# Locating the strain along [100] under uniaxial stress that yields a desired volume per atom for CsRbIBr (P4/mmm)

Using Quantum ESPRESSO with PBEsol, we search for the strain along [100] under uniaxial stress that brings the volume per atom of CsRbIBr (P4/mmm) to 48.406 Å³ within 0.020 Å³. Calculations are available only at -3, -2, -1 and 0 %.

We start at 0 % and obtain 48.543 Å³.

-1 % is chosen next because the value is too high and stretching a crystal usually gives it more volume. This run gives 48.410 Å³. No further adjustment is required, as this result meets the tolerance.